This search runs through 12 crystals that contain magnesium to find a minimum direct gap of 1.362 eV, allowing 0.100 eV. Calculations with revPBE in GPAW are done for one crystal at a time. The crystal structures were relaxed beforehand with PBEsol.

The table gives the known mean atomic mass for every candidate.

| candidate | mean atomic mass (u) |
|---|---|
| MgScGa3CdO8 (R3m) | 37.06 |
| Mg2Cd4Te5Se (Pmm2) | 101.27 |
| Mg3Cd3Te5Se (Cm) | 93.93 |
| MgZn2Te3 (P3m1) | 89.64 |
| MgZn2CdS4 (P3m1) | 49.46 |
| Mg2ZnS3 (P-3m1) | 35.03 |
| Mg3ZnO4 (P4/mmm) | 25.29 |
| MgZnGe2O6 (Cm) | 33.09 |
| Mg2AlTlCl8 (Cmmm) | 46.96 |
| MgCd3Se2S2 (Amm2) | 72.95 |
| MgZn2O3 (P3m1) | 33.84 |
| Mg3Te2Se (P-3m1) | 67.85 |

The choice is guided by earlier results for crystals that contain magnesium. In these, a higher mean atomic mass mostly accompanies a smaller minimum direct gap.

1. Mg2Cd4Te5Se is calculated first and gives a minimum direct gap of 1.253 eV.
2. To raise the value, a candidate with a lower mean atomic mass is taken: MgZn2Te3, at 89.64 u. The result is 1.538 eV.
3. The last two results, taken on a straight line, point to a mean atomic mass near 96.82 u. The next candidate is therefore Mg3Cd3Te5Se, at 93.93 u, which gives 1.322 eV.

This crystal fulfils the condition. The search ends after three runs.